The aim of this part was to find the biaxial strain in the (0001) plane at which the minimum direct gap of RbPb2PBr2 (P-6m2) reached 0.464 eV, within 0.010 eV. To answer this, calculations were run with RPBE in SIESTA. For this question, the available settings were -2, -1, 0, +1 and +2 %, and each run used one of these values.

A first run was made at 0 %. It gave 0.392 eV.

The value was below the target. Since one run could not show the direction, a second run was made at -1 %, which gave 0.460 eV.

This result was close enough to the target of 0.464 eV, and the search was stopped after two runs.